Adjustment of the minimum direct gap of Ba2PdO3 (Immm) by variation of biaxial strain in the (001) plane

Calculations with r2SCAN in VASP were used to establish at which biaxial strain in the (001) plane the minimum direct gap of Ba2PdO3 (Immm) comes to 0.484 eV, with a tolerance of 0.020 eV. Of all conceivable settings, runs are possible only at -1.5, 0, +1.5 and +3 %.

The search was started at 0 %, where a value of 0.778 eV was obtained.

The value exceeds the target, and with a single point the direction of change is unknown. A second calculation at +1.5 % gave 0.632 eV.

A straight line through the last two runs reaches the target at about +3.0 %. The nearest available setting, +3 %, gave 0.494 eV.

The required value of 0.484 eV is reproduced within the tolerance. No further settings were tried.